Which of 12 crystals that contain antimony has a Debye temperature of 145 K, within 10 K? We calculate the Debye temperature one candidate at a time with MACE-MPA-0 in MACE.

The table gives the known mean atomic mass of every candidate.

| candidate | mean atomic mass (u) |
|---|---|
| Fe2Co4SiSb (R-3m) | 62 |
| AlIn3SbAsP2 (Cm) | 79 |
| Ga3In2Sb5 (Imm2) | 105 |
| Al3BSb2As2 (Pmm2) | 61 |
| CoCu3Sb2 (P4mm) | 82 |
| In4SbAsN2 (Pmm2) | 85 |
| B3SbP2 (Imm2) | 36 |
| SiGe5Sb8 (Pm) | 98 |
| TlCdSbS (R3m) | 118 |
| GaInSb2 (P-4m2) | 107 |
| SrIn2SbP (P6_3mc) | 94 |
| AlGaSbP (Pm) | 62 |

Guided by earlier results, in which crystals that contain antimony with a higher mean atomic mass mostly show a lower Debye temperature, the search proceeds accordingly.

For Ga3In2Sb5, the first candidate, the Debye temperature is 211 K.

The result exceeds the target. Next is TlCdSbS, with a higher mean atomic mass of 118 u, which yields 149 K.

This crystal is the one sought, and the search ends.